The aim here is a mean nearest-neighbour distance of 2.8138 Å for AuPdSn8 (C222), to within 0.0008 Å, by adjusting the biaxial strain in the (001) plane. Each trial is a calculation with PET-MAD-S 1.6 in UPET 0.3.1. It helps to keep in mind that the calculations cover just -2.25, -1.5, -0.75 and 0 %, and nothing beyond these settings.

At -1.5 %, the starting point, the result is 2.8087 Å. With the current result too low, physics offers a clear hint: stretching a crystal usually moves its atoms apart. Following that hint, the search moves to -0.75 %, which gives 2.8137 Å. That result lies within the tolerance, and the search ends here, after two runs.